# Tuning the volume per atom of ScGa2InO6 (P3m1) by biaxial strain in the (0001) plane

Sought: the biaxial strain in the (0001) plane at which ScGa2InO6 (P3m1) has a volume per atom of 11.573 Å³, within 0.010 Å³. Calculated with PBEsol in VASP. No settings other than -0.5, 0, +0.5 and +1 % are available for runs.

First run at −0.5 %: 11.496 Å³. The value so far is too low. Since stretching a crystal usually gives it more volume, the next run uses +0.5 %, which gives 11.639 Å³.

A straight line through the last two runs reaches the target at about +0.04 %. The nearest available setting, 0 %, gives 11.568 Å³. The result is within the tolerance, and the search stops.